Using SevenNet-l3i5 in SevenNet, I look for the share of Ge replaced by Hf at which the formation energy of SiGe5N8 (R-3m) equals -1.44 eV/atom, within 0.07 eV/atom. Keep in mind that the calculations cover just 0, 40, 60, 80 and 100 %. Values in between were not computed.

I start at 0 % and get -0.14 eV/atom. My first run already used a setting at one end of the range, and its value came out too high. That leaves only settings on one side, so I try 40 % next. It gives -0.53 eV/atom.

I moved in the right direction but fell short, so the next run is at 80 %, further on. It gives -1.13 eV/atom. I keep going the same way, to 100 %, since the last step was right but too short. It yields -1.46 eV/atom. That is within the tolerance, which ends the search.